The task: find one of 11 crystals of space group P-1 whose density is 7.27 g/cm³, within 0.10 g/cm³. We calculate candidates one by one with PET-OMAD-S in UPET 0.3.1.

The mean atomic mass needs no new calculation. The table shows it for each candidate.

```
candidate     mean atomic mass (u)
CuIr                           128
Pd2PtSnTe4                     130
RhSb2Se8                        89
Li9Al4                          13
RuSb4                          118
WSnTe2Se2                      119
ZrHfSi4                         64
Sb4Te3Se3                      111
Tl2SiSe3                       112
Tl2SnSe3                       127
Na2Co4CuAgO8                    36
```

Earlier data on crystals of space group P-1 show a trend. Those with a higher mean atomic mass mostly also have a higher density. We let this trend guide the search.

Candidate one is RhSb2Se8. The calculation gives 6.39 g/cm³. We need a higher value, so we move to a higher mean atomic mass. Sb4Te3Se3 has 111 u and gives 6.36 g/cm³. The rule of thumb fails for Sb4Te3Se3. Its value moves the wrong way. The mean atomic mass explains only part of the trend. The search continues. We need a higher value, so we move to a higher mean atomic mass. WSnTe2Se2 has 119 u and gives 7.04 g/cm³. Below the target. Next comes CuIr, with a higher mean atomic mass of 128 u. It gives 15.71 g/cm³. Above the target. Next comes Tl2SnSe3, with a lower mean atomic mass of 127 u. It gives 7.22 g/cm³. This is the crystal we are looking for, so the search ends.